At what thickness of a film with (11-20) faces does the density of states near the Fermi level of RuO3 (P6_322) reach 0.630 states/eV per atom, within 0.008 states/eV per atom? Calculations with PBEsol in the unnamed plane-wave code were used to find out. Calculations are available only at the following settings: 4.7, 7.1, 9.4 and 11.8 Å.

The search begins at 9.4 Å, which gives 0.497 states/eV per atom. Too low so far, and one point is not enough to choose a direction. The second run, at 11.8 Å, gives 0.473 states/eV per atom.

Since the value moved away from the target, the next run was made at 4.7 Å, on the other side. The result is 0.628 states/eV per atom. That meets the target within the tolerance, which ends the search after three runs.